## Searching crystals of space group P3m1 for a chosen mean nearest-neighbour distance

Which of 10 crystals of space group P3m1 has a mean nearest-neighbour distance of 2.93 Å, within 0.03 Å? To find out, we calculate the mean nearest-neighbour distance with PBEsol in GPAW, one candidate at a time. Each candidate's mean atomic mass is known in advance, as the table shows:

\begin{tabular}{lr}
\hline
candidate & mean atomic mass (u) \\
\hline
ZrSi3Ge4 & 58.25 \\
CuAsS2 & 50.65 \\
CdSnPbTe3 & 136.85 \\
SrMgCuSb2 & 83.80 \\
Zr3HfRe8 & 161.82 \\
VGeSnC & 63.57 \\
AlGa2SbN2 & 52.70 \\
GaIn3Sb2As2 & 100.94 \\
SrMgCuBi2 & 118.69 \\
AlGaSbAs & 73.35 \\
\hline
\end{tabular}

The choice is guided by a pattern seen earlier in crystals of space group P3m1. Those whose mean atomic mass is higher mostly have a larger mean nearest-neighbour distance.

The first candidate is GaIn3Sb2As2, with a mean nearest-neighbour distance of 2.65 Å. That is too low, so the next pick has a higher mean atomic mass: CdSnPbTe3, at 136.85 u. It gives 3.08 Å. The linear estimate from the last two results is a mean atomic mass of about 124.32 u. That makes SrMgCuBi2, with 118.69 u, the nearest remaining match, and it gives 2.91 Å. So this is the crystal we set out to find, and it took three runs to get there.